**Using biaxial strain in the (0001) plane to steer Mo2TeSe2S (P3m1) toward a chosen minimum direct gap**

Target: a minimum direct gap of 1.846 eV for Mo2TeSe2S (P3m1), with a tolerance of 0.005 eV. The setting to vary is the biaxial strain in the (0001) plane, and the calculations use HSE06@PBE in GPAW 26.7.0. These calculations start from structures that had already been relaxed with PBE+D3(BJ). We can only run the calculations at 0, +0.5, +1 and +1.5 %.

At 0 %, the first result is 1.945 eV. The value from the first run, made at the extreme setting, is too high. With only one direction left, we take +1 % next. The result is 1.897 eV. We keep going in the same direction, to +1.5 %, since the last step did not go far enough. The result is 1.848 eV. This is within the tolerance, so the search ends here.